**Which of the crystals of space group C2/m has the wanted longitudinal speed of sound**

This search looks among 12 crystals of space group C2/m for one with a longitudinal speed of sound of 2.5 km/s, within 0.2 km/s. Candidates are calculated one by one with MACE-MPA-0 in MACE.

The mean nearest-neighbour distance of every candidate is known from earlier calculations. We list them below.

```
candidate  mean nearest-neighbour distance (Å)
Ca2ScRuO6                                 2.06
Sc2C3N6                                   1.40
Y2Si2O7                                   1.76
Al6Pt5Ru                                  2.60
HgPd2Pt                                   2.82
NiAg2Hg                                   2.72
Li5TaSe5                                  2.57
Na2LaLuS4                                 2.79
KHf2BiO6                                  2.10
W3Si4Ge2                                  2.62
NbW6                                      2.75
Cs8TeSeS2                                 3.61
```

Among crystals of space group C2/m, a larger mean nearest-neighbour distance mostly goes with a lower longitudinal speed of sound. This follows from earlier results and guides the search.

The first candidate is NbW6. Its longitudinal speed of sound comes out at 5.5 km/s.

The result is above the target. The next choice is Cs8TeSeS2, with a larger mean nearest-neighbour distance of 3.61 Å. It gives 2.6 km/s.

The result is close enough to the target of 2.5 km/s. This crystal is the answer, found after two runs.